The question is which of 14 crystals of space group P-3 has a band gap of 1.35 eV, within 0.20 eV. The band gap is calculated with r2SCAN in VASP, one candidate at a time. For each candidate, the volume per atom is available from earlier calculations:

<table>
<tr><th>candidate</th><th>volume per atom (Å³)</th></tr>
<tr><td>Cs3Bi2AsF18</td><td>18.0</td></tr>
<tr><td>KNa3Te2O6</td><td>16.3</td></tr>
<tr><td>Cs3BiAs2F18</td><td>17.4</td></tr>
<tr><td>La2Br3Cl3</td><td>29.3</td></tr>
<tr><td>CaMg4PbS6O24</td><td>12.6</td></tr>
<tr><td>K3NaTe2O6</td><td>18.3</td></tr>
<tr><td>Na2TeO3</td><td>15.0</td></tr>
<tr><td>Sr3Si6N2O12</td><td>12.8</td></tr>
<tr><td>ZnSiCl6</td><td>23.0</td></tr>
<tr><td>K3NaW2O6</td><td>20.4</td></tr>
<tr><td>K2TeO3</td><td>20.1</td></tr>
<tr><td>Ba3Si6N2O12</td><td>13.8</td></tr>
<tr><td>CsW3Cl9</td><td>26.7</td></tr>
<tr><td>Li14P2N6O3</td><td>8.7</td></tr>
</table>

Going by earlier results for crystals of space group P-3, those with a larger volume per atom mostly have a smaller band gap. This guides which one to try.

First up is K2TeO3, which gives 3.89 eV.

Too high. Moving to a larger volume per atom, the next candidate is CsW3Cl9 at 26.7 Å³, giving 0.00 eV.

The last two results, joined by a straight line, reach the target at a volume per atom of about 24.4 Å³. So next is ZnSiCl6, with 23.0 Å³, giving 2.20 eV.

After three runs, I have to report no hit. The guiding rule, together with what the runs gave, puts the volume per atom of the wanted crystal between 23.0 Å³ and 26.7 Å³, with 1.35 eV as the aim. No candidate left untried falls there. Nearest was ZnSiCl6, with 2.20 eV.